At which share of S replaced by Se does the volume per atom of MgHgS2 (P-4m2) reach 26.7 Å³? We allow a tolerance of 0.2 Å³ and find the answer with PET-OMat-S+D3(BJ) calculations in UPET. It helps to know from the start that runs are possible only at 0, 25, 75 and 100 % and at no setting in between.

To start, we run the calculation at 100 %. It gives 27.6 Å³. With 75 %, the next run gives 26.6 Å³. We chose this setting because the first run, made at one end of the range, gave a value that was too high, which leaves only the settings on one side. Because this is within the tolerance, the search is finished after two runs.